# Biaxial strain in the (111) plane that gives GaP (zinc blende) the wanted Poisson's ratio

At which biaxial strain in the (111) plane does the Poisson's ratio of GaP (zinc blende) come to 0.242? The answer is found by calculations with PBEsol in Quantum ESPRESSO. A deviation of up to 0.002 is accepted. Calculations are restricted to the settings -3, -2, -1 and 0 %.

Run one uses −2 %. It yields 0.265. The result lies above the target. The direction of change is not yet known. The next run, at −1 %, gives 0.254. A straight line through the last two runs reaches the target at about +0.1 %. The nearest available setting is 0 %. The run at 0 % gives 0.242. The target of 0.242 is reached within the tolerance. The search stops after three runs.